Calculations with PBE in GPAW were run on 11 single layers, one at a time, to find one whose ionisation energy reached 6.108 eV within 0.080 eV. The crystal structures had been relaxed with PBEsol before these calculations.

The band gap of each candidate was already known from earlier calculations:

```
candidate	band gap (eV)
GaSbS3	1.245
GeI2	2.165
VCrCl6	0.000
AlFeP2S6	0.249
PdSeO3	1.187
HgSbSeS2	1.059
In2Se3	1.280
LiBiCl4	2.892
CrBr3	1.667
KBiCl4	2.703
ZrHfS4	1.095
```

Among single layers, a larger band gap had mostly gone with a higher ionisation energy in earlier results. The search was steered by this.

A first calculation on KBiCl4 gave an ionisation energy of 7.373 eV. Above target, so the search went to In2Se3, whose band gap of 1.280 eV is smaller. Result: 5.381 eV. The last two results, joined by a straight line, placed the target near a band gap of 1.799 eV. The nearest candidate left, CrBr3 at 1.667 eV, was run next and gave 6.145 eV. The value fell within the tolerance, so the search ended with this crystal.